The aim is to find, among 8 crystals of space group Pmn2_1, a crystal whose formation energy comes to −1.56 eV/atom within 0.05 eV/atom. The formation energy of one candidate at a time is calculated with LDA in VASP 6.6.1.

The following table lists the candidates together with their mean nearest-neighbour distance, which earlier calculations had already provided.

| candidate | mean nearest-neighbour distance (Å) |
|---|---|
| InAu2As | 2.6663 |
| NiPdSiGe | 2.3602 |
| Ga2AsP | 2.3565 |
| CoRuSiGe | 2.3414 |
| FeNiB2 | 1.9456 |
| FeHO2 | 1.3548 |
| NiIrSi2 | 2.3347 |
| GePbO4 | 1.9540 |

Earlier results for crystals of space group Pmn2_1 show that those with a larger mean nearest-neighbour distance mostly have a higher formation energy, and this guided the choice of candidates. The search begins with CoRuSiGe, and the calculation gives −0.43 eV/atom. To bring the value down, the search turns to FeHO2, which has a smaller mean nearest-neighbour distance of 1.3548 Å. Its result is −1.55 eV/atom. With this the search ended, since this crystal meets the target of −1.56 eV/atom, after two runs in total.